# In2AsP (Pmn2_1): adjusting share of In replaced by Al to reach a set lattice parameter b

Task: find the share of In replaced by Al at which the lattice parameter b of In2AsP (Pmn2_1) reaches 8.1133 Å, within 0.0300 Å. Calculations with PBE in GPAW 26.7.0 answer this. The available settings are 0, 25, 50, 75 and 100 %, and nothing in between can be run.

Starting at 0 % yields 8.5832 Å. Already at an end of the range, the first run gave a value that is too high. That leaves settings on one side only. Next is 25 %, which gives 8.4276 Å. By a linear estimate, the target lies near 75 %. The next run uses the nearest setting, 75 %, and returns 8.0942 Å. Here the search ends, since the result is within the tolerance.